# Choosing the biaxial strain in the (0001) plane for a target density in CuAuSn2 (P-3m1)

Our goal here: a density of 9.226 g/cm³ for CuAuSn2 (P-3m1), within 0.020 g/cm³, by choosing the right biaxial strain in the (0001) plane. All runs are done with MACE-MPA-0 in MACE. Calculations are limited to this set: 0, +1, +2 and +3 %.

Starting at +1 %, we obtain 9.450 g/cm³.

It helps to remember that stretching a crystal usually lowers its density. Our value is too high, so +3 % is the next setting on the right side, and it gives 9.214 g/cm³.

The result lies within the tolerance, which completes the search.